Screening crystals of four elements for a given volume per atom

We look for a volume per atom of 11.58 Å³, within 0.40 Å³, among 9 crystals of four elements. Each candidate is calculated in turn with PET-MAD-S 1.6 in UPET 0.3.1.

We already have the mean atomic mass for all candidates, as listed here.

```
candidate   structure  mean atomic mass (u)
Sc3AlInN5        P2/m                    35
Li2Co3BiO8       R-3m                    38
ScAl2InN4        Pmm2                    34
MgZnTeSe         Pmm2                    74
ScAl3B2N6          Cm                    19
GaBPN              Cm                    31
HfAl2CdO6       P-3m1                    44
AlCuSeS          Pmm2                    50
Ti2VCN2         P-3m1                    31
```

Earlier results for crystals of four elements show that those with a higher mean atomic mass mostly have a larger volume per atom. This guides the choice of the next candidate.

For Li2Co3BiO8, the first candidate, the result is 10.09 Å³. The result is too low. We move to a crystal with a higher mean atomic mass, HfAl2CdO6 (44 u), which gives 11.21 Å³. Since this lies within the tolerance, the search ends with this crystal.